Our question is which of 14 crystals that contain copper has a mean nearest-neighbour distance of 2.6032 Å, allowing a tolerance of 0.0200 Å. We calculate the mean nearest-neighbour distance with PBE in SIESTA 5.4.2, one candidate after another. To guide the search, we use the mean atomic mass, which is already known for every candidate and is listed in the following table.

```
candidate          mean atomic mass (u)
CuAuSn (I4/mmm)                   126.4
NiCu2Sn (F-43m)                    76.1
LaCdCuAu (F-43m)                  128.0
Ga2Cu3Ag3 (P-6m2)                  81.7
CuPd5Sn2 (Pmm2)                   104.1
Al2CuRu (P4mm)                     54.6
CaCu2Ge2 (I4/mmm)                  62.5
RbMnCuN2 (P-4m2)                   46.4
CuO (zinc blende)                  39.8
CuBiS2 (P4/mmm)                    84.2
Sr2CuS3 (P-6)                      55.8
CuRu2 (fluorite)                   88.6
InCu2Au2Bi (I4mm)                 140.8
MgCuPI (P4/mmm)                    61.4
```

We can let earlier results guide the search. Among crystals that contain copper, those with a higher mean atomic mass have mostly also shown a larger mean nearest-neighbour distance.

To get started, we calculate CuBiS2 and obtain 2.7205 Å.

Since the result is too high, the next candidate should have a lower mean atomic mass. NiCu2Sn, at 76.1 u, gives 2.6351 Å.

The result is too high. Following our rule, we turn to CaCu2Ge2, which has a lower mean atomic mass of 62.5 u, and obtain 2.6143 Å.

Since this result falls within the tolerance, we have found the crystal that matches 2.6032 Å, after three runs.